I wanted to know at which biaxial strain in the (001) plane the minimum direct gap of AlGa2N3 (Imm2) would come to 2.42 eV, within 0.01 eV. This was worked out with PBE+D3(BJ) calculations in CP2K. The crystal structures used here had been relaxed beforehand with PBEsol. Runs were possible only at the settings 0, +0.5, +1 and +1.5 %, so the calculations were limited to these values.

I started at 0 %, which gave 2.46 eV. Since the first run had been at the end of the available settings and its value was too high, the remaining candidates all lay on one side. Running +0.5 % next gave 2.44 eV. A linear estimate from the last two runs put the target at about +1.00 %. The closest setting available was +1 %, and the run there gave 2.42 eV. This result was close enough to the target of 2.42 eV, and the search was stopped after three runs.

The table below gives every run that was made, in the order in which it was done.

| strain (%) | minimum direct gap (eV) |
|---|---|
| 0 | 2.46 |
| 0.5 | 2.44 |
| 1 | 2.42 |